This search looks for the biaxial strain in the (001) plane at which the volume per atom of CuAg2Sn (Pmm2) comes to 16.95 Å³, to within 0.02 Å³. PET-OMAD-S calculations, run in UPET 0.3.1. Only -1.6, -0.8, 0, +0.8 and +1.6 % are open for calculation.

The first calculation, at 0 %, returns 16.75 Å³. As stretching a crystal usually gives it more volume, a value that is too low calls for a step toward +0.8 %. That run gives 16.85 Å³. Drawing a line through the last two results gives about +1.60 %. At +1.6 % the result is 16.95 Å³. This result is close enough to 16.95 Å³, and the search ends.